Setting the mean nearest-neighbour distance of AlCu (C2/m) by adjusting the biaxial strain in the (100) plane

Aim: find the biaxial strain in the (100) plane at which AlCu (C2/m) has a mean nearest-neighbour distance of 2.4548 Å, within 0.0009 Å, using EAM in LAMMPS 22 Jul 2025. We can run at -2.4, -1.2, 0 and +1.2 % only.

Starting at 0 % gives 2.4498 Å. Because stretching a crystal usually moves its atoms apart, a value that is too low points to +1.2 % as the next setting. It gives 2.4552 Å. The result is within tolerance, which ends the search after two runs. An interpolation between runs gives about +1.11 % for exactly 2.4548 Å.